LDA calculations in GPAW 26.7.0 are used to find the pressure that gives Sr2ZnMoO6 (Fm-3m) a band gap of 1.986 eV. A result within 0.006 eV counts as a match. The geometries used here come from an earlier relaxation with PBE. Only 0, 2.5, 5 and 7.5 GPa can be used as settings.

First run: 2.063 eV at 0 GPa. The first run sat at the edge of the available settings. It came out too high. Settings on only one side are left to try. The run with 2.5 GPa gives 2.024 eV.

The next setting comes from a straight line through the last two runs, which gives about 4.9 GPa. The nearest available choice is 5 GPa. The run there gives 1.986 eV. That is within the allowed distance from 1.986 eV. The search is complete.